# Screening crystals of space group Fm-3m by mean nearest-neighbour distance

Among 8 crystals of space group Fm-3m, we look for a mean nearest-neighbour distance of 2.2363 Å, with a tolerance of 0.0400 Å. The mean nearest-neighbour distance is calculated with PET-OMat-S in UPET 0.3.1, one crystal after another.

We already know the mean atomic mass of all candidates. It is listed here.

| candidate | mean atomic mass (u) |
|---|---|
| Rb2LiSbI6 | 106.10 |
| Rb3Bi | 116.35 |
| K2AgSbCl6 | 52.05 |
| Cs2LiSbI6 | 115.59 |
| K2LiSbI6 | 96.83 |
| Cs2TlFeF6 | 64.00 |
| SrFeRu2O6 | 44.16 |
| YH3 | 22.98 |

The choice is guided by a trend seen in earlier results for crystals of space group Fm-3m: a higher mean atomic mass mostly means a larger mean nearest-neighbour distance.

The first candidate is K2AgSbCl6, and its mean nearest-neighbour distance comes out as 2.8849 Å. Since the value is too high, we move to YH3, which has a lower mean atomic mass (22.98 u). The result is 2.2380 Å. YH3 gives 2.2380 Å, which meets the target. We needed two runs.